This section searches 9 crystals of space group C222 for one whose formation energy is −0.32 eV/atom, within 0.02 eV/atom. Each candidate is calculated separately with PBEsol in GPAW.

Earlier calculations give the following values of volume per atom for the candidates.

\begin{tabular}{lr}
\hline
candidate & volume per atom (Å³) \\
\hline
NiAgSn8 & 23.5 \\
Al8NiRhIr2 & 15.4 \\
PdPtSn8 & 23.4 \\
Sn2Se6C & 32.8 \\
Zr2TiTaSi8 & 15.1 \\
CuAuSn8 & 24.0 \\
ZrHfTi2Si8 & 15.0 \\
Y2FeCo3B4 & 11.6 \\
Ti2NbVSi8 & 13.6 \\
\hline
\end{tabular}

For crystals of space group C222, a larger volume per atom has in earlier results usually been accompanied by a higher formation energy. The next candidate was selected accordingly. The search begins with Sn2Se6C, which gives 0.30 eV/atom. This result is too high, so a crystal with a smaller volume per atom is taken next: PdPtSn8, with 23.4 Å³. It gives −0.31 eV/atom. As the result lies within the tolerance, the search ended with this crystal.